I sought the biaxial strain in its plane at which the electron affinity of WS2 (single layer) reaches 4.27 eV within 0.02 eV, using r2SCAN calculations in VASP 6.6.1. Calculations can be carried out only at the following settings: -0.75, 0, +0.75 and +1.5 %.

I started the search at 0 %, which gave 3.99 eV.

With the result below the target and no direction yet known, I tried +1.5 % next, which gave 4.26 eV.

The result agrees with the target within the tolerance, and the search was complete after two runs.